Searching crystals of space group C2/m for a target maximum zone-centre phonon frequency without LO shift

We now ask which of 8 crystals of space group C2/m has a maximum zone-centre phonon frequency without LO shift of 646.0 cm⁻¹, within 20.0 cm⁻¹, calculating the maximum zone-centre phonon frequency without LO shift for one candidate at a time with PET-OMat-S in UPET 0.3.1.

Earlier calculations provide the mean nearest-neighbour distance for each of the candidates, and we collect these values in the table that follows.

| candidate | mean nearest-neighbour distance (Å) |
|---|---|
| Ga4Ni3 | 2.4320 |
| YScN2 | 2.3034 |
| YSc2AlN4 | 2.2046 |
| Y3Sc4N7 | 2.2994 |
| VGaO4 | 1.8082 |
| CuAgPd2 | 2.7046 |
| ZrHfO4 | 2.0714 |
| Ca5SeS4 | 2.8556 |

Since earlier results for crystals of space group C2/m mostly pair a larger mean nearest-neighbour distance with a lower maximum zone-centre phonon frequency without LO shift, we can use the mean nearest-neighbour distance to steer the search among these candidates. The search opens with VGaO4, whose calculated maximum zone-centre phonon frequency without LO shift is 918.5 cm⁻¹. As the last result is too high, we pick YSc2AlN4, whose mean nearest-neighbour distance of 2.2046 Å is larger, and find 651.4 cm⁻¹. The result lies close enough to the target of 646.0 cm⁻¹, and this crystal is therefore the one sought.